We want to find the biaxial strain in the (001) plane at which Zr7C3N4 (C2/m) has an in-plane stress of 8.2 GPa, give or take 0.8 GPa. The runs use PBE in VASP. Only the following settings are available for runs: -1.6, -0.8, +0.8 and +1.6 %.

The first run, at -0.8 %, gives -4.2 GPa. The result so far is too low. Since more stretching needs more tensile stress, the next run moves to +0.8 %, which gives 3.9 GPa. Going by a straight line through the two latest results, the target should be at roughly +1.65 %. So we take +1.6 %, the nearest available, and obtain 7.7 GPa. This is within the tolerance of the target, so the search stops here.